The question for MgO (rock salt) is this: at which pressure does its band gap come to 7.6 eV, within 0.2 eV? Calculations with PBE in the unnamed code will tell us. We should keep in mind that runs are possible only at -2, -1, 0, 3, 7, 15, 30, 50, 75 and 100 GPa.

Starting at 0 GPa, we obtain 4.5 eV. We are below the target and need a second point to see which way to go. At -2 GPa the calculation gives 4.3 eV. If we draw a straight line through the last two results, it meets the target at roughly 31.0 GPa. We therefore run at 30 GPa, the closest setting available, and obtain 6.0 eV. The straight line through the two most recent runs crosses the target at about 60.1 GPa. Taking the closest available setting, 50 GPa, we find 6.8 eV. Fitting a straight line to the last two points, we expect the target at about 70.0 GPa, so the next run is at 75 GPa, the nearest available setting. It yields 7.6 eV. The result therefore lies close enough to the target of 7.6 eV, and we stop after five runs.

To summarise the procedure, the table lists every run described so far, in the sequence in which it was performed.

| pressure (GPa) | band gap (eV) |
|---|---|
| 0 | 4.5 |
| -2 | 4.3 |
| 30 | 6.0 |
| 50 | 6.8 |
| 75 | 7.6 |